### Finding the strain along [100] under uniaxial stress that gives ScTaGe4 (F222) a desired density

To find out which strain along [100] under uniaxial stress gives ScTaGe4 (F222) a density of 8.303 g/cm³, within 0.006 g/cm³, we carry out a series of PET-OMat-S calculations in UPET. Calculations are available only at the following settings: -0.8, 0, +0.8 and +1.6 %.

We begin at 0 % and obtain 8.265 g/cm³. The value so far is too low. Since stretching a crystal usually lowers its density, the next setting to try is -0.8 %, which gives 8.307 g/cm³.

Since this agrees with 8.303 g/cm³ within the tolerance, the search is complete after two runs. Exactly 8.303 g/cm³ would correspond, by interpolation between the runs, to about -0.724 %.